Of 8 crystals of space group Pm-3m, one with a maximum zone-centre phonon frequency without LO shift of 189.19 cm⁻¹, within 10.00 cm⁻¹, is sought. Each candidate is calculated in turn with PBE in CP2K.

Values of mean nearest-neighbour distance from earlier calculations are as follows.

\begin{tabular}{lr}
\hline
candidate & mean nearest-neighbour distance (Å) \\
\hline
Sc3AlGe & 2.72 \\
Ga4C & 2.38 \\
TaMo3C4 & 2.20 \\
Ti4C3N & 2.16 \\
Sc3NbN4 & 2.23 \\
Sc3AlSi & 2.69 \\
Ba3SiSe & 3.34 \\
Sc3AlC & 2.44 \\
\hline
\end{tabular}

Earlier results for crystals of space group Pm-3m show that those with a larger mean nearest-neighbour distance mostly have a lower maximum zone-centre phonon frequency without LO shift. This guides the choice among the candidates. Starting with Sc3AlC, the maximum zone-centre phonon frequency without LO shift comes out as 447.48 cm⁻¹. Too high. Next candidate, larger in mean nearest-neighbour distance: Ba3SiSe (3.34 Å), with 184.97 cm⁻¹. This crystal is the one sought, and the search ends.